Problem: at which share of N replaced by C does the gap between filled and empty levels of YScAl4N6 (Cm) reach 2.56 eV, to within 0.10 eV? This is answered by calculations with PBE in VASP. Only 0, 5.56, 8.33 and 16.67 % may be used as settings for the runs.

Starting at 8.33 %, the calculation gives 0.22 eV. Since the result falls short of the target and one run gives no direction, we next try 0 % and obtain 2.61 eV. This falls within the tolerance, which ends the search. Interpolation between the runs puts the exact value of 2.56 eV at about 0.17 %.